The question was at which biaxial strain in the (001) plane SiGe5N8 (Pm) would have a minimum direct gap of 2.51 eV, to within 0.01 eV. Calculations with LDA in Quantum ESPRESSO were used to answer it. Because runs were possible at 0, +0.5, +1 and +1.5 % only, the search was restricted to this set of settings.

The first setting tried was 0 %, and the result was 2.61 eV. Since the first run had been at the end of the available settings and its value was too high, the remaining candidates all lay on one side. Running +0.5 % next gave 2.57 eV.

The last step had gone in the right direction but not far enough, so the next run was at +1 %, further on. This gave 2.51 eV. As this was close enough to 2.51 eV, the search was finished.